At which thickness of a film with (001) faces does the mean nearest-neighbour distance of CaMgSi (Pnma) reach 2.7867 Å, within 0.0040 Å? This is determined here through PBEsol calculations in Quantum ESPRESSO 7.5. Only the settings 4.1, 8.2, 12.4 and 16.5 Å are accessible to the calculations.

The run at 12.4 Å returns 2.7734 Å. Being too low, the result calls for a second run to establish the direction. At 16.5 Å, the value is 2.7872 Å. With this result inside the tolerance, the search stops.